The task is to identify which of 11 films that contain tellurium has a surface energy of 0.87 J/m², within 0.03 J/m². The surface energy is calculated for one candidate at a time with PBEsol in Quantum ESPRESSO.

The following table summarises the mean nearest-neighbour distance of the candidates, taken from earlier calculations.

```
candidate,crystal structure,film,mean nearest-neighbour distance (Å)
Cs2Te(001),Pnma,22.8 Å,3.692
Pb2TeSe(010),Pmc2_1,22.6 Å,2.970
ZnCdTe2(11-20),P3m1,6.6 Å,2.640
CdPbTe2(11-20),R-3m,4.4 Å,2.834
TlMo3Te3(0001),P6_3/m,4.6 Å,2.740
ZnCdHgTe3(100),Imm2,4.5 Å,2.665
SnPb2Te2Se(11-20),P-3m1,8.9 Å,2.905
RhTe2(100),Pnnm,10.8 Å,2.571
CsInTe3(010),P2_1/c,6.6 Å,2.975
MnPdTe2(10-10),P-3m1,14.3 Å,2.743
PtTeS(11-20),P3m1,5.8 Å,2.431
```

Within films that contain tellurium, earlier results show a lower surface energy for most of those with a larger mean nearest-neighbour distance. This serves as a guide in choosing among the candidates.

Starting with CdPbTe2(11-20), the calculation yields a surface energy of 0.21 J/m². With the result too low, a candidate with a smaller mean nearest-neighbour distance is selected, namely PtTeS(11-20) at 2.431 Å. It yields 0.89 J/m². This is the crystal that was sought, and the search ends.